The task is to find, among 11 films with (010) faces, one with an electron affinity of 3.31 eV within 0.09 eV. Each candidate is calculated in turn with HSE06@PBE in GPAW 26.7.0. All structures come from an earlier relaxation with r2SCAN, a different method.

The band gap of each candidate is known from earlier calculations:

| candidate | crystal structure | film | band gap (eV) |
|---|---|---|---|
| In4AsP3(010) | Cm | 4.2 Å | 2.619 |
| Ga2InAs3(010) | Cmc2_1 | 3.5 Å | 2.325 |
| Al6SbAs3P2(010) | Cm | 12.1 Å | 2.064 |
| Al5GaSb6(010) | Cm | 19.8 Å | 1.234 |
| Si2N2O(010) | Cmc2_1 | 8.3 Å | 4.505 |
| Li3AlGa2Se3S3(010) | Cm | 5.5 Å | 2.603 |
| CdBiS2Br(010) | C2/m | 4.0 Å | 3.318 |
| BaCl2(010) | Pnma | 7.0 Å | 6.419 |
| Al2Ga2AsP3(010) | Cm | 5.9 Å | 1.157 |
| PbSnS2(010) | Amm2 | 8.2 Å | 1.716 |
| KClO3(010) | P2_1/m | 8.4 Å | 6.742 |

Guide for the choice: in earlier results for films with (010) faces, the electron affinity is mostly smaller where the band gap is larger.

The search begins with Li3AlGa2Se3S3(010), which gives 3.08 eV.

The result lies below the target, so Al6SbAs3P2(010), whose band gap is smaller at 2.064 eV, is tried. It gives 3.54 eV.

Next comes Ga2InAs3(010), whose band gap of 2.325 eV is nearest to 2.333 eV, where a straight line through the last two results reaches the target. It gives 3.29 eV.

This is the crystal that was looked for, so the search ends here.